**ZnS (wurtzite): adjusting pressure to reach a wanted mean nearest-neighbour distance**

To see at which pressure ZnS (wurtzite) attains a mean nearest-neighbour distance of 2.3306 Å, within 0.0030 Å, we run a sequence of calculations with PBE in Quantum ESPRESSO 7.5. The calculations are limited to a fixed set of settings, namely 0, 2.5, 5 and 7.5 GPa, and no values in between are available.

The first calculation is done at 0 GPa. It gives 2.3550 Å. The value so far is too high. Since pressure usually brings the atoms closer together, the next setting should lie on the side this indicates, and so we take 2.5 GPa, which gives 2.3292 Å. This is within the tolerance, and the search is complete after two runs.